Goal: a formation energy of -2.82 eV/atom, within 0.10 eV/atom, among 12 crystals that contain tantalum. Candidates are run singly with PBEsol in GPAW. Earlier calculations give the volume per atom for each candidate:

```
candidate	structure	volume per atom (Å³)
TaW4C5	P-6m2	10.481
ZrTaSi	Pnma	17.560
TaTlF8	Amm2	13.738
TaAlO4	P-4m2	9.775
LaTaGe2O6	P4/mmm	15.312
ScTaGa2Ag2	Pmc2_1	16.955
Ta3Au	Pm-3n	17.442
ZrTaZnPt	P4mm	16.975
TaRhIr2	P4/mmm	14.539
TaNbV2Si4	Pmmm	14.141
TaMo	R-3m	16.858
Ta3In5	Im-3m	19.620
```

The choice is guided by earlier results for crystals that contain tantalum: where the volume per atom is larger, the formation energy is mostly higher as well. First run: TaW4C5, giving -0.25 eV/atom. To bring the value down, TaAlO4 (volume per atom 9.775 Å³, so smaller) is tried: -2.78 eV/atom. That meets the target within the tolerance. This crystal is the one sought, and the search ends here.